**Which of the crystals with the wurtzite structure has the wanted band gap**

I wanted one of 9 crystals with the wurtzite structure with a band gap of 4.07 eV, within 0.10 eV. The candidates were calculated one by one with PBE in the unnamed code.

The table below lists the shortest interatomic distance of each candidate, as known from earlier calculations.

```
candidate  shortest distance (Å)
MgSe                       2.595
InSb                       2.870
MgTe                       2.818
AlN                        1.902
InN                        2.183
GeSe                       2.604
AlAs                       2.478
AgI                        2.870
BiSb                       2.990
```

The earlier results for crystals with the wurtzite structure point to a trend: a larger shortest interatomic distance mostly goes along with a smaller band gap. That's what guides the choice here.

The first candidate is GeSe, and its band gap comes out at 0.93 eV.

The value falls short, so the search moves to a smaller shortest interatomic distance. AlN, with 1.902 Å, comes out at 4.04 eV.

This one meets the target of 4.07 eV, so the search ends here after two runs.